**Finding the biaxial strain in the (010) plane that gives Al2Ga2SbAs3 (Cm) a chosen minimum direct gap**

To find the biaxial strain in the (010) plane for which the minimum direct gap of Al2Ga2SbAs3 (Cm) is 1.208 eV (within 0.020 eV), I ran a series of HSE06@PBE calculations in GPAW 26.7.0. All calculations used structures that had previously been relaxed with PBE. Only 0, +0.75, +1.5 and +2.25 % can be used as settings.

A first run at +0.75 % results in 1.060 eV. Because the result is too low and a single point gives no direction, the next run was at +1.5 %. It yields 0.909 eV.

A linear estimate from the last two points gives about +0.01 %, so I chose the nearest available setting, 0 %. This yields 1.201 eV. The value is within the tolerance, so the search was complete after three runs.